This entry searches 9 crystals of space group P2_1/m for one with a density of 6.9 g/cm³, within 0.2 g/cm³. Each candidate is calculated in turn with r2SCAN in the unnamed plane-wave code. For every candidate, the mean atomic mass is known in advance. Here it is:

```
candidate   mean atomic mass (u)
PdPtSi2                       89
NiPd2IrGe2                   102
NaBiO2                        66
Ni2BC                         35
Ti2NiRuSi2                    52
SrTiO3                        37
Si3Ge                         39
PbSeO3                        67
BaTiO3                        47
```

Earlier results for crystals of space group P2_1/m show that those with a higher mean atomic mass mostly have a higher density, which helps guide the choice.

First up is Si3Ge, with a result of 3.1 g/cm³. That is below the target. Next comes PbSeO3, with a higher mean atomic mass of 67 u, and it gives 6.9 g/cm³. This is the crystal that was being looked for, so the search ends here.